Using UPET with PET-OMat-S+D3(BJ), we search for the pressure at which the change in volume per atom of ZnSnO2 (Pm) comes to -10.7 % within 0.5 %. We can run calculations at 4, 8, 12 and 16 GPa, and at no other settings.

The search begins at 12 GPa, with a result of -14.2 %. The value is below the target. One run alone cannot tell us the direction, so we try 16 GPa next and obtain -16.8 %. A straight line through the last two runs reaches the target at about 6.6 GPa. The nearest available setting is 8 GPa, which gives -10.9 %. With the result inside the tolerance around the target of -10.7 %, the search is complete.